A search was made for the share of Se replaced by S that brought the lattice parameter a of GaCuSe2 (I-42d) to 5.508 Å, within 0.010 Å, using calculations with HSEsol in the unnamed plane-wave code. Runs were possible only at the following settings: 0, 25, 50, 75 and 100 %.

At 0 %, the initial calculation yielded 5.577 Å. Because the opening run sat at an extreme of the range and its result exceeded the target, the search continued from the one side left open. Setting 50 % was tried next and yielded 5.438 Å. Drawing a straight line through the two most recent results gave an estimate of about 25 %. At 25 %, the nearest setting available, the value was 5.506 Å. This met the target of 5.508 Å within the tolerance, and no further runs were made.